Using PBEsol in VASP, we searched for the share of Ta replaced by Nb at which Li2TaO2 (P-3m1) has a density of 5.092 g/cm³, within 0.200 g/cm³. Only 0, 33.3, 66.7 and 100 % are available as settings for the runs.

The first run, at 33.3 %, gives 7.356 g/cm³. The value exceeds the target. A second run at 0 % gives 8.403 g/cm³.

The value moved away from the target. The next run, at 100 % on the other side, gives 5.217 g/cm³. This is within the tolerance, and the search ends.